**Finding a crystal with a specified c-axis lattice thermal conductivity at 300 K among crystals of space group P3m1**

A c-axis lattice thermal conductivity at 300 K of 8.6 W/(m K), with a tolerance of 1.0 W/(m K), is to be found among 13 crystals of space group P3m1. Each candidate is calculated separately with PET-OMAD-S in UPET 0.3.1.

Already known for each candidate is the mean atomic mass, as listed here:

| candidate | mean atomic mass (u) |
|---|---|
| InCuSe2 | 84.08 |
| Cd3HgSe4 | 106.71 |
| MgCd2S3 | 57.55 |
| MgCd2Se3 | 81.01 |
| Ga6SbAs4P | 72.56 |
| SiGe5 | 65.21 |
| Al3Sb2As | 66.56 |
| MgCd2Te3 | 105.32 |
| AlGa2N3 | 34.74 |
| ZrGeC2 | 46.97 |
| ScAlInN3 | 38.13 |
| MgCd2O3 | 49.52 |
| Zn2Cd2TeS3 | 72.42 |

For crystals of space group P3m1, earlier results show that a higher mean atomic mass mostly goes with a lower c-axis lattice thermal conductivity at 300 K. This was used to guide the choice.

The first candidate is MgCd2S3, for which a c-axis lattice thermal conductivity at 300 K of 6.6 W/(m K) is obtained. Too low a value is obtained, so the search moves to a lower mean atomic mass. MgCd2O3, at 49.52 u, gives 6.7 W/(m K). To bring the result up, ScAlInN3 was tried, having a lower mean atomic mass of 38.13 u. It gives 8.4 W/(m K). This crystal is thus the one that was sought, found after three runs.